Exercise: matching a formation energy within a set of crystals that contain tin

The task is to find, among 9 crystals that contain tin, a crystal whose formation energy is -0.355 eV/atom within 0.070 eV/atom. Each candidate is computed in turn with PBE+U in VASP 6.6.1.

Before starting, we collect the volume per atom of each candidate from earlier calculations in a table.

```
candidate             volume per atom (Å³)
Cr3Sn4PbO12 (Im-3)                    12.4
LiGd4Sn15 (R-3m)                      26.5
Na2V3SnO8 (Cc)                        12.1
Na2FeSnO4 (Pmn2_1)                    15.5
Nd2EuPd5Sn5 (C2/m)                    22.5
Li4EuLu3Sn4 (P6_3mc)                  23.3
V7SnO12 (P1)                          11.1
V4Sn2O9F2 (C2/m)                      12.7
NiSn3O2F10 (C2/m)                     13.6
```

Among crystals that contain tin, earlier results show that the formation energy is mostly higher where the volume per atom is larger. This rule guides the search. For NiSn3O2F10, the first candidate, the result is -2.521 eV/atom. Too low, then. Next is Li4EuLu3Sn4, whose volume per atom of 23.3 Å³ is larger, and it yields -0.565 eV/atom. As the value falls short of the target, the next candidate should have a larger volume per atom. This is LiGd4Sn15, at 26.5 Å³, which gives -0.359 eV/atom. Here we have found the crystal in question, and no further run is needed.